## Effective electron mass of crystals that contain caesium: search for a target value

Which of 10 crystals that contain caesium has an effective electron mass of 0.521 mₑ, within 0.050 mₑ? Candidates were calculated one at a time with mBJ in VASP. These calculations used structures relaxed previously with r2SCAN.

For each candidate the band gap was known from earlier calculations, as listed in the following table.

| candidate | structure | band gap (eV) |
|---|---|---|
| CsZnCl3 | cubic perovskite | 3.62 |
| Cs4Te3Se3 | P1 | 1.26 |
| Cs2AgBiCl6 | Fm-3m | 2.68 |
| CsIO3 | R3m | 3.96 |
| CsLuTi2O6 | Amm2 | 3.30 |
| Cs2LiLuCl6 | R-3m | 6.80 |
| CsCdP | P4/nmm | 1.24 |
| Cs3Bi | Fm-3m | 1.10 |
| Cs2LiInCl6 | R-3m | 4.78 |
| CsZnAs3O6 | R3 | 4.40 |

Among crystals that contain caesium, earlier results had shown that the effective electron mass was mostly larger where the band gap was larger. The candidates were picked with this in mind.

First, CsCdP was calculated: 0.309 mₑ.

Being too low, the result pointed to a larger band gap. Cs4Te3Se3 (1.26 eV) was calculated next and gave 0.516 mₑ.

The crystal sought had been found, after two runs.